The question addressed was at what strain along [11-20] under uniaxial stress the volume per atom of MgZnO2 (R-3m) would be 9.618 Å³, with a tolerance of 0.010 Å³. It was answered by a series of PBEsol calculations in VASP. No settings other than -1.5, 0, +1.5 and +3 % could be used for the runs.

The initial setting was 0 %, for which 9.546 Å³ was obtained. The current value was too low, and because stretching a crystal usually gives it more volume, the search turned to the side this implied. At +1.5 % the result was 9.616 Å³. The value was within the tolerance, so the search concluded after two runs.